Which of 12 crystals of space group Pm has a density of 10.99 g/cm³, to within 0.30 g/cm³? To answer this, the density is calculated for one candidate at a time, with PBE in VASP 6.6.1. As a guide, the table below shows the mean atomic mass of each candidate, known beforehand.

```
candidate	mean atomic mass (u)
TaPt4MoSi6	102
Ta4CoNi3Si4	89
Ti3TaSi3Ge	60
NbW2Mo	139
Si7Pb	50
GaSbAsN	70
GeSn2Pb4C	144
Al3GaSb2AsP	63
Ta2NbBiO10	59
HfTiNi2Si4	57
Sr2VSbO6	44
CoNiPd2Ge4	78
```

Earlier results for crystals of space group Pm show that those with a higher mean atomic mass mostly have a higher density. This guides the choice of the next candidate.

Starting with Ti3TaSi3Ge, we obtain a density of 6.51 g/cm³. The result is below the target. We therefore move to a higher mean atomic mass and take TaPt4MoSi6 (102 u), which gives 11.14 g/cm³. That matches the target, 10.99 g/cm³, and the search ends here.